Here we search 11 crystals of space group R3m for an estimated Vickers hardness of 3.55 GPa, allowing 0.10 GPa either way. Every calculation is a PBEsol run in the unnamed plane-wave code, made for one candidate before moving on. The table below gives the bulk modulus of each candidate, taken from earlier calculations.

```json
[
  {"candidate": "AlIn4As5", "bulk modulus (GPa)": 58.08},
  {"candidate": "B5SbAs3P", "bulk modulus (GPa)": 135.41},
  {"candidate": "Ga7Sb2As2P3", "bulk modulus (GPa)": 67.37},
  {"candidate": "Al3Ga2As5", "bulk modulus (GPa)": 71.16},
  {"candidate": "GaAlSb2", "bulk modulus (GPa)": 52.70},
  {"candidate": "Al7Sb2As2P3", "bulk modulus (GPa)": 70.30},
  {"candidate": "Ga5Sb3P2", "bulk modulus (GPa)": 60.36},
  {"candidate": "In7Sb2As4P", "bulk modulus (GPa)": 51.96},
  {"candidate": "AlGa3Sb3P", "bulk modulus (GPa)": 57.95},
  {"candidate": "Al2Ga3SbP4", "bulk modulus (GPa)": 74.26},
  {"candidate": "In5Sb4As", "bulk modulus (GPa)": 44.79}
]
```

Earlier results for crystals of space group R3m show that those with a higher bulk modulus mostly have a higher estimated Vickers hardness. We use this to guide the choice.

Take B5SbAs3P first. Its calculated estimated Vickers hardness is 18.16 GPa. The result is above the target. The next candidate should have a lower bulk modulus, and In7Sb2As4P, at 51.96 GPa, gives 3.53 GPa. This is the crystal we were looking for, so the search ends here.